**Finding the biaxial strain in the (0001) plane that gives Sc2AlGaO6 (P-6m2) a chosen mean nearest-neighbour distance**

I tried to determine the biaxial strain in the (0001) plane at which Sc2AlGaO6 (P-6m2) reaches a mean nearest-neighbour distance of 1.923 Å, allowing a deviation of 0.001 Å. All runs were done with PBEsol in Quantum ESPRESSO 7.5. I could only run the calculations at -3.6, -2.4, -1.2 and 0 %.

The first calculation was at 0 %, and the result was 1.939 Å. Because stretching a crystal usually moves its atoms apart, and my value was too high, I tried -2.4 % next and obtained 1.929 Å. Using the last two runs for a linear estimate, I expected the target at roughly -3.8 %. At -3.6 %, the closest setting I had, the result was 1.923 Å. Since this lies within the tolerance, I took it as the final result and stopped.